Searching thallium-doped crystals for a chosen substitution energy

The aim is to find, among 12 thallium-doped crystals, a crystal with a substitution energy of 2.79 eV, allowing 0.08 eV. Calculations with r2SCAN in the unnamed code are done for one candidate after another.

As a starting point, the following table gives the distance to the site's neighbours of each candidate, taken from earlier calculations.

| candidate | crystal structure | defect | mean distance to neighbours (Å) |
|---|---|---|---|
| CdCuAgSiS4 | I-4 | Tl-doped, cell of 32 atoms | 2.76 |
| Ge7Sn | Amm2 | Tl-doped, cell of 32 atoms | 2.60 |
| In3AgP2Se2 | P-4m2 | Tl-doped, cell of 32 atoms | 2.61 |
| SiB3 | Imma | Tl-doped, cell of 64 atoms | 2.18 |
| InAg2BSe4 | I-4 | Tl-doped, cell of 32 atoms | 2.69 |
| In2SnBi2 | C2/m | Tl-doped, cell of 30 atoms | 3.22 |
| AlAgO2 | P6_3/mmc | Tl-doped, cell of 32 atoms | 2.16 |
| Mg2Pt | I4/mcm | Tl-doped, cell of 24 atoms | 2.86 |
| MgZnCd2TeS3 | Pm | Tl-doped, cell of 32 atoms | 2.82 |
| Sc2AlSi2 | P4/mbm | Tl-doped, cell of 30 atoms | 2.75 |
| Cs2LiYCl6 | Fm-3m | Tl-doped, cell of 40 atoms | 3.66 |
| BaIn2O4 | P2_1/m | Tl-doped, cell of 28 atoms | 2.30 |

Earlier results for thallium-doped crystals show that those with a larger distance to the site's neighbours mostly have a lower substitution energy. This trend guides the choice among the candidates. The first candidate is Tl-doped Sc2AlSi2, and its substitution energy comes out as 1.43 eV. Being below the target, this result leads us to Tl-doped Ge7Sn, which has a smaller distance to the site's neighbours of 2.60 Å. The calculation returns 1.08 eV. Against the guiding tendency, Tl-doped Ge7Sn ends up further from the target, a reminder that the distance to the site's neighbours is not all that counts. We carry on. As the value is too low, the next candidate should have a smaller distance to the site's neighbours. For Tl-doped BaIn2O4, with 2.30 Å, the calculation gives 2.63 eV. Drawing a straight line through the two most recent results, the target corresponds to a distance to the site's neighbours of roughly 2.27 Å. Of the candidates left, Tl-doped SiB3 (2.18 Å) is nearest, and its result is 2.83 eV. The search thus ends with this crystal, which matches the target of 2.79 eV within the tolerance. In total it took four runs.